The task is to find, among 12 crystals that contain tantalum, one with a maximum zone-centre phonon frequency without LO shift of 627 cm⁻¹, within 10 cm⁻¹. Candidates are calculated one by one with PET-MAD-S 1.6 in UPET 0.3.1.

We start from earlier calculations of the bulk modulus. The table gives it for every candidate.

<table>
<tr><th>candidate</th><th>structure</th><th>bulk modulus (GPa)</th></tr>
<tr><td>ZrHfTaSi</td><td>Pm</td><td>131.11</td></tr>
<tr><td>TiTaSi2</td><td>Pmmm</td><td>147.41</td></tr>
<tr><td>TaRuGe</td><td>P4/nmm</td><td>178.89</td></tr>
<tr><td>TaVN2</td><td>P3m1</td><td>243.23</td></tr>
<tr><td>TaNbMo3</td><td>Cm</td><td>168.73</td></tr>
<tr><td>TaNb3Si3Ge</td><td>Pm</td><td>166.39</td></tr>
<tr><td>TaNb3WC5</td><td>R3m</td><td>266.97</td></tr>
<tr><td>TaAl3</td><td>I4/mmm</td><td>131.10</td></tr>
<tr><td>Ta2NbN3</td><td>P-62c</td><td>270.73</td></tr>
<tr><td>Ta3MoC4</td><td>Pmmm</td><td>269.30</td></tr>
<tr><td>TiTaAlRu</td><td>P4mm</td><td>149.87</td></tr>
<tr><td>TaRe3Te4S4</td><td>R3m</td><td>66.42</td></tr>
</table>

Earlier work on crystals that contain tantalum links bulk modulus to maximum zone-centre phonon frequency without LO shift. A higher bulk modulus mostly comes with a higher maximum zone-centre phonon frequency without LO shift. The choice of candidates follows this. We start with TiTaAlRu, which gives 312 cm⁻¹. This is too low. The next candidate should have a higher bulk modulus. Ta2NbN3, at 270.73 GPa, gives 687 cm⁻¹. By a linear estimate, the target corresponds to a bulk modulus of about 251.39 GPa. Among those left, TaVN2 (243.23 GPa) is closest. The calculation gives 633 cm⁻¹. Its result meets the target of 627 cm⁻¹. This crystal is the answer.